Searching crystals of space group P-4m2 for a target transverse speed of sound

The search covers 8 crystals of space group P-4m2. The goal is a transverse speed of sound of 3.02 km/s within 0.09 km/s, calculated for each candidate in turn with PET-OMat-S in UPET 0.3.1.

For each candidate we already know the mean nearest-neighbour distance from previous calculations, as the table shows.

| candidate | mean nearest-neighbour distance (Å) |
|---|---|
| TiSi3C4 | 1.9168 |
| TaPt2Mo5 | 2.5827 |
| Ti2Pt2SiGe | 2.5640 |
| In2SbP | 2.6845 |
| In6Sb5As | 2.8313 |
| Li12WMoN8 | 1.9759 |
| Ga2SbP | 2.4976 |
| ScInN2 | 2.1340 |

We pick candidates with a simple rule that holds for crystals of space group P-4m2: a larger mean nearest-neighbour distance usually comes with a lower transverse speed of sound.

Ti2Pt2SiGe comes first, with a transverse speed of sound of 2.62 km/s. Since the value falls short of the target, Ga2SbP comes next, with a smaller mean nearest-neighbour distance of 2.4976 Å. It gives 2.75 km/s. The value is too low. Next is ScInN2, whose mean nearest-neighbour distance of 2.1340 Å is smaller, and the result is 3.00 km/s. The value is close enough to 3.02 km/s, so this crystal is the answer.